Selecting among crystals that contain silver by their maximum zone-centre phonon frequency without LO shift

This page records a search among 11 crystals that contain silver for a maximum zone-centre phonon frequency without LO shift of 241.0 cm⁻¹ (tolerance 30.0 cm⁻¹). Each candidate was calculated individually with r2SCAN as implemented in VASP 6.6.1. The known mean atomic masses of the candidates are as follows.

```
candidate   structure  mean atomic mass (u)
AgBr        rock salt                    94
CoAg          WC type                    83
AlAgSe2         I-42d                    73
CuAg2Sn       Heusler                    99
AgSbS2            R3m                    73
Mg2CdAg       Heusler                    67
GaAg        CsCl type                    89
AgH          wurtzite                    54
Ag2Se          I4/mmm                    98
Ag3AsO4         P-43n                    58
AgPt3      Cu3Au type                   173
```

Earlier results for crystals that contain silver show that those with a higher mean atomic mass mostly have a lower maximum zone-centre phonon frequency without LO shift. This tendency guides the choice of the next candidate.

The search begins with CuAg2Sn, which gives 141.1 cm⁻¹.

The value lies below the target. GaAg, whose mean atomic mass is lower at 89 u, is therefore calculated next and gives 113.8 cm⁻¹.

The result for GaAg does not follow the expected trend and moves away from the target. The mean atomic mass is therefore only a partial guide, and further candidates are considered. To raise the result, a candidate with a lower mean atomic mass is needed. AgSbS2, at 73 u, gives 318.0 cm⁻¹.

Linear estimate from the last two points: target at a mean atomic mass of about 79 u. Closest remaining candidate: CoAg, at 83 u. Result: 212.8 cm⁻¹.

Since the value is within the tolerance, this crystal is identified as the one sought, and no further candidates need to be examined.